Calculations with PBEsol in GPAW 26.7.0 determine the biaxial strain in the (11-20) plane at which the mean nearest-neighbour distance of Al2GaAs3 (P3m1) comes to 2.477 Å, within 0.001 Å. Calculations are available only at 0, +0.8, +1.6 and +2.4 %.

The search begins at 0 %, giving 2.461 Å. So far the value is too low, and stretching a crystal usually moves its atoms apart. This points to +1.6 %, which gives 2.472 Å.

By a straight line through the last two results, the target lies at about +2.33 %. Run at the nearest setting, +2.4 %: 2.477 Å. This meets the target within the tolerance, and no further runs are needed.

The runs are given below in the sequence in which they were performed.

```json
[
  {"strain (%)": 0, "mean nearest-neighbour distance (Å)": 2.461},
  {"strain (%)": 1.6, "mean nearest-neighbour distance (Å)": 2.472},
  {"strain (%)": 2.4, "mean nearest-neighbour distance (Å)": 2.477}
]
```